Value of share of Sc replaced by Al giving a required lattice parameter b for ScInN2 (P2/m)

At which share of Sc replaced by Al does the lattice parameter b of ScInN2 (P2/m) reach 3.28 Å, within 0.01 Å? Calculations with PET-OMat-S in UPET answer this. The settings open to calculation are 0, 33.3, 66.7 and 100 %, and no others.

The first run, at 33.3 %, gives 3.22 Å. Too low. With one run the direction is unknown, so a second run is made at 0 %: 3.28 Å. This meets the target within the tolerance. The search ends after two runs.